Among 14 crystals of three elements, which one has an effective hole mass of 0.368 mₑ? The tolerance is 0.080 mₑ. Candidates are calculated one after another with LAK in VASP. Structural relaxation was done separately, using r2SCAN+D3(BJ).

The candidates and their minimum direct gaps, known from earlier calculations, are shown in the table below.

```json
[
  {"candidate": "Mo4Se5S3", "structure": "Cm", "minimum direct gap (eV)": 1.64},
  {"candidate": "SrPbF4", "structure": "P4/nmm", "minimum direct gap (eV)": 4.72},
  {"candidate": "ZnSn3O4", "structure": "Pmm2", "minimum direct gap (eV)": 1.85},
  {"candidate": "Hf2TiS6", "structure": "C2/m", "minimum direct gap (eV)": 0.99},
  {"candidate": "CaPbF4", "structure": "P4/nmm", "minimum direct gap (eV)": 4.73},
  {"candidate": "ZrSn3Se8", "structure": "P-3m1", "minimum direct gap (eV)": 0.73},
  {"candidate": "GaInS3", "structure": "Cmc2_1", "minimum direct gap (eV)": 2.86},
  {"candidate": "Sb2Te2Se", "structure": "P-1", "minimum direct gap (eV)": 0.33},
  {"candidate": "W2TeSe3", "structure": "C2/m", "minimum direct gap (eV)": 1.41},
  {"candidate": "Sn3Se4S2", "structure": "P3m1", "minimum direct gap (eV)": 1.55},
  {"candidate": "ZrHf4Se10", "structure": "C2/m", "minimum direct gap (eV)": 0.94},
  {"candidate": "Sn2Se3S", "structure": "P2_1/m", "minimum direct gap (eV)": 1.29},
  {"candidate": "GaInSe2", "structure": "R3m", "minimum direct gap (eV)": 1.25},
  {"candidate": "SnSeS", "structure": "P6_3mc", "minimum direct gap (eV)": 1.65}
]
```

Earlier results for crystals of three elements show that those with a larger minimum direct gap mostly have a larger effective hole mass. This trend guides the choice of candidates. We start with Mo4Se5S3. The calculation gives 0.843 mₑ. The result exceeds the target. So we choose ZrSn3Se8, whose minimum direct gap is smaller at 0.73 eV. Its result is 0.418 mₑ. The tolerance is met by this crystal. The search took two runs in total.